This search goes through 16 crystals that contain cobalt, calculating one density at a time with r2SCAN in the unnamed code, until one comes within 0.4 g/cm³ of 9.8 g/cm³.

Here are the candidates with their mean atomic mass, which is known in advance.

| candidate | structure | mean atomic mass (u) |
|---|---|---|
| Co8B3C | C2/m | 43.0 |
| CoPd2W2Si4 | P3m1 | 83.5 |
| Al4GaCo5 | P4/mmm | 47.2 |
| VCoSi | Pnma | 46.0 |
| CoB | CsCl type | 34.9 |
| CoNiP2 | P-3m1 | 44.9 |
| Ta8Co | I4/mmm | 167.4 |
| Nb5VCoRh | Pmm2 | 84.7 |
| CoPt7 | Fm-3m | 178.1 |
| Co3Ir2Si10 | R-3m | 56.1 |
| CoNiCuGe2 | Pm | 65.3 |
| Co2PdSi6 | P-3m1 | 43.6 |
| Mn4Co3Ni | P4/mmm | 56.9 |
| CoMo | CsCl type | 77.4 |
| Ti2TaCo6Pt3 | Pmm2 | 101.3 |
| Co3As | Pm-3n | 62.9 |

The choice of candidate is guided by earlier results for crystals that contain cobalt, in which a higher mean atomic mass mostly came with a higher density. For Mn4Co3Ni, the first candidate, the calculated density is 8.1 g/cm³. Too low. The next choice is CoMo, with a higher mean atomic mass of 77.4 u, and it yields 9.5 g/cm³. That is close enough to 9.8 g/cm³, and the search among the crystals is complete.